Among 14 crystals that contain hafnium, the aim is a band gap of 3.75 eV within 0.10 eV. Candidates are calculated one after another with LDA in ABINIT. The crystal structures were relaxed with PBEsol before these calculations.

The following table lists the known mean atomic mass of every candidate.

| candidate | mean atomic mass (u) |
|---|---|
| HfO2 (rutile) | 70 |
| HfTiO4 (P2_1) | 48 |
| HfNbC2 (P-3m1) | 74 |
| Hf2TiSiO8 (I-4m2) | 47 |
| HfWO5 (Pmm2) | 63 |
| HfAlPd2 (P6_3/mmc) | 105 |
| BaCaHf2O6 (Pm) | 63 |
| HfGeO4 (P2_12_12) | 53 |
| HfSi5C6 (P3m1) | 33 |
| HfAl2PbO6 (P4/mmm) | 54 |
| HfSnO4 (R-3m) | 60 |
| BaSrZrHfO6 (F-43m) | 59 |
| HfPt (Cmcm) | 187 |
| HfS2 (P2_1/c) | 81 |

Guiding the choice is a trend seen in earlier results for crystals that contain hafnium: a higher mean atomic mass mostly goes with a smaller band gap. First comes HfSnO4, whose band gap comes out as 2.26 eV. Too low. Moving to a lower mean atomic mass, the next choice is Hf2TiSiO8 (47 u), which yields 3.74 eV. With this crystal found, the search is complete after two runs.